## Searching films with (0001) faces for a target minimum direct gap

One candidate at a time, PBEsol calculations in Quantum ESPRESSO 7.5 give the minimum direct gap of 12 films with (0001) faces, with the aim of reaching 2.390 eV within 0.100 eV. The following table lists the mean nearest-neighbour distance of each candidate, taken from earlier calculations.

| candidate | crystal structure | film | mean nearest-neighbour distance (Å) |
|---|---|---|---|
| Si3Cl(0001) | – | 10 Å, H-capped, Cl at the surface | 2.203 |
| Y2O3(0001) | R-3c | 14.9 Å | 2.179 |
| Si3Br(0001) | – | 10 Å, H-capped, Br at the surface | 2.284 |
| Ba9Al2GaN9(0001) | – | 8 Å, Al at the surface | 2.207 |
| CaMg2Sb2(0001) | – | 8 Å, Mg at the surface | 2.855 |
| SiO2(0001) | P3_221 | 7.3 Å | 1.587 |
| Ga2O3(0001) | R-3c | 13.5 Å | 1.896 |
| TlMo3Te3(0001) | P6_3/m | 9.1 Å | 2.762 |
| Cu3AuO2(0001) | R-3m | 8.7 Å | 1.881 |
| ZnSnO3(0001) | R-3 | 9.4 Å | 1.975 |
| Sr3CrN3(0001) | P6_3/m | 10.4 Å | 2.091 |
| Si5Se2O8(0001) | – | 9 Å, Se at the surface | 1.681 |

Since earlier results for films with (0001) faces show that those with a larger mean nearest-neighbour distance mostly have a smaller minimum direct gap, the mean nearest-neighbour distance of each candidate offered a guide to where its minimum direct gap would lie.

For the first candidate, TlMo3Te3(0001), the calculated minimum direct gap is 0.175 eV. The result lies below the target. The next candidate therefore has a smaller mean nearest-neighbour distance: ZnSnO3(0001), at 1.975 Å, which gives 2.106 eV. A straight line through the last two results puts the target at a mean nearest-neighbour distance of about 1.859 Å. Of the candidates left, Cu3AuO2(0001) comes nearest (1.881 Å), and it gives 0.301 eV. The result for Cu3AuO2(0001) moved away from the target, against the rule of thumb, so the mean nearest-neighbour distance is not all that counts. The search continues. With the value too low, a candidate with a smaller mean nearest-neighbour distance follows. SiO2(0001), whose mean nearest-neighbour distance is 1.587 Å, gives 3.671 eV. According to a straight line through the last two results, a mean nearest-neighbour distance of about 1.699 Å should meet the target. The closest of the remaining crystals is Si5Se2O8(0001), with 1.681 Å, which gives 2.377 eV. This is the crystal sought, since its result meets the target of 2.390 eV.